Search among crystals of space group Immm for a target formation energy

To identify which of 12 crystals of space group Immm had a formation energy of −1.20 eV/atom within 0.06 eV/atom, the candidates were calculated individually with PBE+U in VASP. The table below gives the volume per atom of every candidate, as known from previous calculations.

```
candidate     volume per atom (Å³)
Cr2CoTeO6                    12.01
CaNi2O3                      10.80
Cr2In6SnO8                   17.54
Nd2EuZn11                    19.32
Gd2TmPd4Ge4                  19.17
Gd3Ga5Pt2Ge4                 19.47
Gd3Ga5Ni2Ge4                 18.57
GdAl6Cu6                     14.81
Eu2DyFe6Sn5                  20.36
Gd2LuRu4Ge4                  18.27
Mg2CoO3                       9.63
Eu2TmZn4Ge4                  20.51
```

The choice of candidates was guided by earlier results for crystals of space group Immm, in which the formation energy was mostly higher where the volume per atom was larger.

For Gd3Ga5Ni2Ge4, the first candidate, the calculated formation energy was −0.49 eV/atom. The value lay above the target, so the search moved to a smaller volume per atom. For GdAl6Cu6, with 14.81 Å³, the calculation gave −0.35 eV/atom. Against the expected tendency, GdAl6Cu6 gave a value further from the target, so the volume per atom could not account for everything. To lower the result, a candidate with a smaller volume per atom was selected, namely Mg2CoO3 (9.63 Å³). It gave −2.46 eV/atom. A straight line through the last two results put the target at a volume per atom of about 12.72 Å³. Of the candidates left, Cr2CoTeO6 came nearest, at 12.01 Å³, and it gave −1.16 eV/atom. This crystal matched the target of −1.20 eV/atom, and the search ended after four runs.